The aim of this experiment is to find the biaxial strain in its plane at which In2PBr (single layer) has an electron affinity of 5.296 eV, with a tolerance of 0.010 eV. The runs use HSE06@PBE in GPAW 26.7.0. The structures used here had been relaxed beforehand with a different method, PBEsol. We can perform runs at -1.2, 0, +1.2 and +2.4 %, but at no other settings.

A first calculation at -1.2 % returns 5.085 eV.

The starting setting was the most extreme one available, and the value it produced was too low. It follows that the answer must lie among the settings on one side only. The next step therefore takes 0 %, with the result 5.198 eV.

A straight line through the last two runs reaches the target at about +1.0 %. The nearest available setting is +1.2 %, which gives 5.300 eV.

This value satisfies the tolerance, so the protocol stops at this point.